Searching among crystals of space group I4/mmm for a chosen formation energy

Using UPET 0.3.1 with PET-MAD-S 1.6, we calculate the formation energy of 12 crystals of space group I4/mmm one at a time, until one reaches −0.508 eV/atom within 0.100 eV/atom. For every candidate the mean atomic mass is known in advance, as listed below.

```
candidate   mean atomic mass (u)
Li4AgF5                     23.1
SnPb2TeSe2                 136.4
Tl2BC2                      88.7
K2Na3F5                     24.2
Pb5Te4Se                   162.5
K2MgCl4                     34.9
Rb2MgF4                     38.7
Cs2AgF4                     64.2
Rb4PdPtCl8                  66.2
Rb2AgPdF6                   49.9
ReGe2                      110.5
Nb2VCN2                     46.1
```

Among crystals of space group I4/mmm, a higher mean atomic mass has mostly gone together with a higher formation energy in earlier results. This helps us decide which candidate to try next.

1. Our starting candidate is Cs2AgF4. Its formation energy turns out to be −2.318 eV/atom.
2. We are below the target, and a crystal with a higher mean atomic mass comes next: SnPb2TeSe2, at 136.4 u. Its result is −0.536 eV/atom.

That matches the target of −0.508 eV/atom, so this is the crystal we wanted, and the search is complete after two runs.